We ask which of 13 crystals that contain iron has a net spin moment per atom of 1.7 μB, within 0.1 μB. We compute the net spin moment per atom for one candidate at a time with r2SCAN in VASP 6.6.1. All structures had been relaxed with PBE before these calculations. For each candidate, the density of states near the Fermi level is known from previous calculations. These values are shown below.

```
candidate    structure  DOS within 0.2 eV of the Fermi level (states/eV per atom)
FeCu3Sb2          P4mm                                                       0.41
Ba2TaFeO6       P4/mmm                                                       0.14
FePdB2            Amm2                                                       0.38
Fe7Co            Im-3m                                                       0.66
FePtB2            Amm2                                                       0.31
FePt2Ir        Heusler                                                       1.03
NdFeSi          P4/nmm                                                       2.31
Fe3Co2Ni          Cmmm                                                       0.83
FeNi2Ir           Pmm2                                                       0.68
MnFe2Co2          Fmmm                                                       0.74
MnFe4Ni3Pt2       P4mm                                                       0.69
Fe3Ni5            Pmm2                                                       0.84
FeCo2SnC        P4/mmm                                                       0.43
```

Among crystals that contain iron, those with a higher density of states near the Fermi level mostly have a larger net spin moment per atom, according to earlier results. The search uses this trend. We start with FeCu3Sb2, which gives 0.5 μB. The value lies below the target, so we move to a higher density of states near the Fermi level. Fe3Ni5 has 0.84 states/eV per atom and gives 1.5 μB. We draw a straight line through the last two results. It places the target near a density of states near the Fermi level of 0.93 states/eV per atom. The nearest remaining candidate, FePt2Ir at 1.03 states/eV per atom, gives 0.8 μB. FePt2Ir departs from the expected trend. Its result lies further from the target. Other factors besides the density of states near the Fermi level must matter. Since the value is below the target, we try NdFeSi, with a higher density of states near the Fermi level of 2.31 states/eV per atom. This gives 1.7 μB. The search is complete after four runs, as this crystal meets the target within the tolerance.